Here the goal is a band gap of 1.46 eV for AlP (zinc blende), within 0.01 eV, and the setting to vary is pressure. All runs use WC in FLEUR. The crystal structures had been relaxed with PBEsol before these calculations. Settings other than 0, 2, 4, 6 and 8 GPa could not be run, so only those values are covered.

At 2 GPa, the first calculation comes out at 1.41 eV.

To see which way to go from a value that is too low, a second run at 4 GPa is needed. It gives 1.37 eV.

Based on a straight line through the previous two runs, about −0.5 GPa should do it. Running at 0 GPa, the nearest option, gives 1.46 eV.

That matches 1.46 eV within tolerance, so the search is done.